# Setting the volume per atom of Ti4AlCoN2 (P-6m2) by varying the strain along [0001] under uniaxial stress

In this section I look for the strain along [0001] under uniaxial stress that brings the volume per atom of Ti4AlCoN2 (P-6m2) to 12.117 Å³, within 0.020 Å³, with calculations done in VASP at the r2SCAN level. Only the settings -3, -1.5, 0, +1.5 and +3 % were available for the runs.

At 0 %, the first calculation gives 12.313 Å³. It is known that stretching a crystal usually gives it more volume. As the current value was too high, this pointed towards -3 %, and that run returned 12.125 Å³. This meets the target of 12.117 Å³ within the tolerance, which brought the search to an end.